This section seeks the number of layers that brings the electron affinity of SnF4 (I4/mmm) to 7.552 eV, within 0.050 eV. The calculations are done with LDA in CP2K. Within this work, runs are possible at 1, 2, 3 and 4 layers and at no other settings.

First, 1 layer is tried, giving 7.020 eV.

Because the opening run already used the outermost setting and came out too low, the search could move in one direction only. The next run used 2 layers, with the result 7.542 eV.

The tolerance is satisfied at this point, which concludes the search.